**Choice of biaxial strain in the (10-10) plane for a target density in Mn4HgPb (P-6m2)**

I ask at which biaxial strain in the (10-10) plane the density of Mn4HgPb (P-6m2) reaches 11.04 g/cm³, within 0.03 g/cm³, and answer it with PBEsol calculations in SIESTA 5.4.2. The available settings are limited to -2.4, -1.2, 0, +1.2 and +2.4 %. No other settings can be run.

At 0 % the result is 10.76 g/cm³. The value so far is too low. Since stretching a crystal usually lowers its density, I move to −1.2 %, which gives 10.91 g/cm³.

On a straight line through the last two runs the target lies at about −2.2 %, so I go to −2.4 %, the nearest setting on offer. It gives 11.06 g/cm³. The result falls inside the tolerance, and I stop the search at this point.